Out of 8 sheets that contain oxygen, one is sought whose ionisation energy equals 4.90 eV within 0.10 eV. The ionisation energy is computed candidate by candidate with rSCAN in VASP 6.6.1. The geometries used here come from an earlier relaxation with PBE. The band gap of every candidate is known from earlier calculations. The following table collects these values.

```json
[
  {"candidate": "H3OF", "band gap (eV)": 7.951},
  {"candidate": "Sn2Pb2SO3", "band gap (eV)": 2.188},
  {"candidate": "BaBi2O4", "band gap (eV)": 3.268},
  {"candidate": "PbO", "band gap (eV)": 2.876},
  {"candidate": "SrBi2O4", "band gap (eV)": 3.163},
  {"candidate": "SnPbO2", "band gap (eV)": 2.828},
  {"candidate": "H3BrO", "band gap (eV)": 5.846},
  {"candidate": "H3ClO", "band gap (eV)": 6.602}
]
```

Among sheets that contain oxygen, the band gap and the ionisation energy mostly rise together, according to earlier results. The search uses this relation. The calculation begins with H3BrO and yields 7.88 eV. This result is too high. A crystal with a smaller band gap is taken next. This is SnPbO2, with a band gap of 2.828 eV, and it gives 4.89 eV. This is the crystal that was looked for. No further candidate needs to be examined.